### Finding a wanted formation energy within crystals of space group Pmma

The target was a formation energy of −0.5679 eV/atom, within 0.1000 eV/atom, among 14 crystals of space group Pmma. Calculations used MACE-MPA-0 in MACE, one candidate at a time. The mean nearest-neighbour distance of each candidate was known from earlier calculations and is listed below.

| candidate | mean nearest-neighbour distance (Å) |
|---|---|
| LaTiNO2 | 2.09 |
| RbCaIBr2 | 3.08 |
| ScAl2GaO6 | 1.89 |
| ZnCdGeO4 | 1.98 |
| TiAl2Co3 | 2.50 |
| LaHfNO2 | 2.15 |
| NiMo | 2.59 |
| SiSn | 2.51 |
| LaZrNO2 | 2.15 |
| InAg3O2 | 2.13 |
| In3Ru2Pb | 2.78 |
| ZrSnO4 | 2.10 |
| SrCaSn2O6 | 2.15 |
| LaGeNO2 | 2.07 |

Earlier data on crystals of space group Pmma linked a larger mean nearest-neighbour distance with a higher formation energy in most cases. This relation, limited to crystals of space group Pmma, directed the search.

The first candidate was ZnCdGeO4, with a calculated formation energy of −1.5049 eV/atom. The result lay below the target. The next candidate, LaHfNO2, had a larger mean nearest-neighbour distance (2.15 Å) and gave −2.8498 eV/atom. LaHfNO2 did not follow the rule of thumb: its result moved away from the target. Factors besides the mean nearest-neighbour distance played a part, and further candidates were calculated. Since the value fell short of the target, In3Ru2Pb was chosen for its larger mean nearest-neighbour distance of 2.78 Å. Its result was 0.0517 eV/atom. The last two results, joined by a straight line, pointed to a mean nearest-neighbour distance of about 2.65 Å. Among the remaining crystals, NiMo was closest at 2.59 Å, giving −0.0212 eV/atom. Since the value exceeded the target, TiAl2Co3 was chosen for its smaller mean nearest-neighbour distance of 2.50 Å. Its result was −0.5664 eV/atom. This crystal met the target, so the search stopped here.